Searching among films with (100) faces for a given ionisation energy

The aim is to identify, among 13 films with (100) faces, one with an ionisation energy of 6.1 eV within 0.1 eV, and to this end the candidates are calculated one at a time with PBEsol in GPAW.

The table below gives the band gap of the candidates, taken from earlier calculations.

```
candidate       crystal structure                     film  band gap (eV)
NbSi2BiO8(100)              I-4m2                    3.4 Å          1.194
Mg2SiGeO6(100)                  –  10 Å, Ge at the surface          2.697
GePbSeS(100)               Pmn2_1                    4.0 Å          1.102
HfTiO4(100)                  C2/m                   10.0 Å          2.010
ZrO2(100)                P4_2/nmc                    5.4 Å          2.588
Hf2SeO3(100)                    –  10 Å, Se at the surface          0.728
Cd2SiSnP4(100)                I-4                   11.5 Å          0.870
MgGeN2(100)                Pna2_1                   13.7 Å          1.466
Al2GaAs3(100)                Imm2                    6.0 Å          0.211
BaSrF4(100)                P4/nmm                    6.3 Å          5.293
Si2Ge(100)                   C2/m         17.5 Å, H-capped          0.670
LiGaSeS(100)               Pmn2_1                    5.8 Å          1.930
KIO3(100)                  P2_1/m                    8.3 Å          3.465
```

For films with (100) faces, earlier results indicate that a larger band gap mostly comes with a higher ionisation energy. This relation is used to direct the search.

Starting with Si2Ge(100), the calculation gives an ionisation energy of 4.5 eV. Because the value is below the target, Mg2SiGeO6(100) is tried next, since its band gap of 2.697 eV is larger. It returns 6.7 eV. Drawing a straight line through the two most recent results places the target near a band gap of 2.144 eV, so HfTiO4(100), the closest of those left at 2.010 eV, is calculated next and yields 6.0 eV. This crystal is therefore the one that was sought, and the search ends here.